Crystals of space group I-4m2 that contain phosphorus: locating a target bulk modulus

Given 9 crystals of space group I-4m2 that contain phosphorus, we look for one whose bulk modulus equals 71.76 GPa within 0.90 GPa, calculating candidates one by one with PET-OMat-S in UPET. Values of mean nearest-neighbour distance for the candidates, known from earlier calculations, are given in the table.

```json
[
  {"candidate": "Al2In3P5", "mean nearest-neighbour distance (Å)": 2.48},
  {"candidate": "CaGaCuP2", "mean nearest-neighbour distance (Å)": 2.59},
  {"candidate": "Ga5SbAs2P2", "mean nearest-neighbour distance (Å)": 2.47},
  {"candidate": "AlGa2AsP2", "mean nearest-neighbour distance (Å)": 2.41},
  {"candidate": "Al2GaP3", "mean nearest-neighbour distance (Å)": 2.38},
  {"candidate": "Al2InP2N", "mean nearest-neighbour distance (Å)": 2.22},
  {"candidate": "CsFeMoP2", "mean nearest-neighbour distance (Å)": 2.64},
  {"candidate": "Ga2TlP3", "mean nearest-neighbour distance (Å)": 2.44},
  {"candidate": "Al3Sb2P", "mean nearest-neighbour distance (Å)": 2.56}
]
```

The choice is guided by a trend seen in earlier results for crystals of space group I-4m2 that contain phosphorus: a larger mean nearest-neighbour distance mostly comes with a lower bulk modulus. We begin with Al3Sb2P and obtain 56.65 GPa. This is too low, so a crystal with a smaller mean nearest-neighbour distance is tried next: AlGa2AsP2, whose mean nearest-neighbour distance is 2.41 Å. It gives 72.07 GPa. The target is met by AlGa2AsP2, which gives 72.07 GPa. This required two runs.